To find which of 10 crystals that contain cobalt has a mean nearest-neighbour distance of 2.58 Å within 0.01 Å, we run SevenNet-0 calculations in SevenNet, one candidate at a time.

For guidance, the table below gives the known mean atomic mass of every candidate.

| candidate | mean atomic mass (u) |
|---|---|
| Co5Si3Ge2 (P4/mmm) | 52.42 |
| HfCo2 (cubic Laves) | 98.79 |
| Ga2CoO4 (spinel) | 37.48 |
| TiCoNiSi2 (I-4m2) | 44.33 |
| AlCoRu2 (P-3m1) | 72.01 |
| NbCo2Ni (P4/mmm) | 67.37 |
| Al5CoCu3 (P2/m) | 42.72 |
| Co2SiGe (Pmc2_1) | 54.65 |
| Co2Rh (CdI2 type) | 73.59 |
| Al5CoCuPt2Ir (Pm) | 83.98 |

Among crystals that contain cobalt, earlier results indicate that the mean atomic mass and the mean nearest-neighbour distance tend to rise together. This is used to guide the choice.

The search opens with TiCoNiSi2, and its mean nearest-neighbour distance is 2.34 Å. With the result below the target, we try AlCoRu2, whose mean atomic mass of 72.01 u is higher. Its result is 2.53 Å. From a linear estimate based on the last two results, the target lies at a mean atomic mass of about 79.29 u. Among those left, Al5CoCuPt2Ir is nearest (83.98 u) and gives 2.56 Å. A straight line through the last two results puts the target at a mean atomic mass of about 91.96 u. Of the remaining candidates, HfCo2 (98.79 u) comes closest, and it gives 2.57 Å. That makes it the crystal the search was after, and it ends after four runs.